The aim is to find, among 14 crystals that contain nitrogen, one with an elastic constant C33 of 333.69 GPa to within 20.00 GPa. Each candidate is calculated in turn with SevenNet-l3i5 in SevenNet 0.13.0. Below is the volume per atom of each candidate, as obtained in earlier calculations.

| candidate | volume per atom (Å³) |
|---|---|
| CdSnN2 (P3m1) | 16.44 |
| TiMoN2 (P4/mmm) | 9.92 |
| VCrN2 (P4/mmm) | 8.81 |
| AlIn4N5 (R-3m) | 12.12 |
| HfNbCN (P4/mmm) | 11.58 |
| MnCu3N (P4/mmm) | 11.45 |
| ScAl5N6 (R3) | 11.19 |
| Gd2BiN (P4/nmm) | 23.88 |
| Cs2Zn3N2O (P6/mmm) | 29.29 |
| Sc2InN3 (I4/mmm) | 12.03 |
| AlMoN2 (P3m1) | 11.54 |
| ScGaN2 (P3m1) | 13.21 |
| Nb3VCN3 (P3m1) | 10.69 |
| ZrHf2NbN4 (I-4m2) | 11.66 |

Candidates are chosen using a trend seen in earlier results for crystals that contain nitrogen. Those with a larger volume per atom mostly show a lower elastic constant C33.

We begin with AlMoN2, which gives 405.79 GPa. Since the value is above the target, we turn to ScGaN2, with a larger volume per atom of 13.21 Å³. It returns 185.23 GPa. Linear estimate from the last two results: a volume per atom of about 12.09 Å³. The nearest remaining candidate, AlIn4N5 at 12.12 Å³, gives 335.78 GPa. This is within the tolerance, so this crystal is the one sought.